We search 8 films with (0001) faces for one with a surface energy of 1.475 J/m², within 0.060 J/m². Each candidate is calculated separately with PET-MAD-S 1.6+D3(BJ) in UPET.

Here is the mean nearest-neighbour distance of each candidate, taken from earlier calculations.

| candidate | crystal structure | film | mean nearest-neighbour distance (Å) |
|---|---|---|---|
| Al2O3(0001) | R-3c | 6.5 Å | 1.776 |
| Si3N4(0001) | P6_3/m | 5.9 Å | 1.653 |
| AlGaO3(0001) | R-3 | 4.4 Å | 1.800 |
| WSi2(0001) | P6_222 | 11.0 Å | 2.512 |
| LuF3(0001) | P-3c1 | 3.4 Å | 2.225 |
| Ga2O3(0001) | R-3c | 9.0 Å | 1.869 |
| In2S3(0001) | R-3c | 11.6 Å | 2.553 |
| Sc2O3(0001) | P-3m1 | 11.1 Å | 2.103 |

In films with (0001) faces, a lower surface energy mostly goes with a larger mean nearest-neighbour distance, according to earlier results. This guides the search.

1. First candidate: Sc2O3(0001), with 0.910 J/m².
2. This is too low, so we pick a crystal with a smaller mean nearest-neighbour distance: Ga2O3(0001), at 1.869 Å. It gives 1.451 J/m².

That is the crystal we were after. The search ends.